### Tuning of the transverse strain of CaTe (rock salt) by strain along [001] under uniaxial stress

Sought is the strain along [001] under uniaxial stress at which CaTe (rock salt) has a transverse strain of -0.14 %, within 0.03 %. Calculations with PBEsol in VASP 6.6.1 are used. Only -2, -1, +1 and +2 % are supported as settings for new runs.

The first run, at -2 %, gives 0.26 %.

It is known that a crystal that is stretched in one direction usually shrinks across it. With the current value too high, +1 % was therefore chosen next, and -0.13 % was obtained.

The target of -0.14 % is thus met within the tolerance, and the search is concluded after two runs.